For YScGa2O6 (P-3m1), the strain normal to the plane should reach -2.393 %, give or take 0.300 %. The setting varied is the biaxial strain in the (10-10) plane, and each run uses PBEsol in VASP 6.6.1. Runs are available only at the following settings: -3, -1.5, +1.5 and +3 %.

The first run, at -1.5 %, gives 1.585 %. So far the result is too high. It is known that a crystal that is stretched in a plane usually gets thinner across it, which points the search toward +1.5 %. That run gives -1.526 %. Drawing a straight line through the last two results puts the target near +2.3 %. The closest setting on offer is +3 %, and it gives -2.991 %. Between +1.5 % and +3 % there is no available setting, and neither of them comes within the tolerance of the target. The target, -2.393 %, still lies between their two results. The closer of the pair is +3 %, at -2.991 %, and a straight-line estimate places the target at about +2.4 %.